Using GPAW at the SCAN level, we search for the strain along [001] under uniaxial stress that brings the volume per atom of AlF3 (ReO3 type) to 11.44 Å³ within 0.02 Å³. The accessible settings are limited to -1.5, 0, +1.5 and +3 %.

Initially, at 0 %, the value is 11.57 Å³. The value so far is too high. Since stretching a crystal usually gives it more volume, the next run uses -1.5 % and gives 11.44 Å³. The result agrees with the target of 11.44 Å³ within the tolerance, and the search is complete.